Determination of the pressure at which CuPd (CsCl type) attains a specified density

For CuPd (CsCl type), runs with CHGNet 0.3.0 in the chgnet package were used to locate the pressure that gives a density of 10.7 g/cm³ ± 0.1 g/cm³. Calculations are available only at the following settings: 0, 5, 10 and 20 GPa.

A first calculation at 0 GPa gives 10.3 g/cm³. As pressure raises the density, and the value obtained so far was too low, the search continued with 10 GPa. The result was 10.9 g/cm³. From the last two points, a linear estimate puts the target at roughly 6.7 GPa. The nearest setting is 5 GPa, where the result is 10.6 g/cm³. This value lies within the tolerance of the target, and the search stops after three runs.